**Biaxial strain in the (001) plane and the density of states near the Fermi level of NbV2In (Ama2)**

This section determines the biaxial strain in the (001) plane at which the density of states near the Fermi level of NbV2In (Ama2) reaches 1.398 states/eV per atom, within 0.010 states/eV per atom. The question is answered by calculations with PBE in GPAW. Results can be obtained at -1.5, -0.75, 0, +0.75 and +1.5 %, and at no other settings.

The first run, at 0 %, gives 1.321 states/eV per atom. The value falls short of the target, but one run gives no indication of the direction to take. A second run at -0.75 % gives 1.258 states/eV per atom. A straight line through the last two runs reaches the target at about +0.92 %. The nearest available setting is +0.75 %, which gives 1.392 states/eV per atom. This agrees with the target within the tolerance, so no further calculation is required.